## Tuning the mean nearest-neighbour distance of Ti5W3C4 (R3m) by varying the biaxial strain in the (0001) plane

The aim was a mean nearest-neighbour distance of 2.0861 Å for Ti5W3C4 (R3m), within 0.0007 Å, by varying the biaxial strain in the (0001) plane. Calculations used PBEsol in VASP 6.6.1. Only -1, -0.5, 0, +0.5 and +1 % are available as settings for the runs.

The run at 0 % gives 2.0929 Å.

The current result is too high. Because stretching a crystal usually moves its atoms apart, the search moved to -1 %, which gave 2.0862 Å.

This is within the tolerance, and the search ends.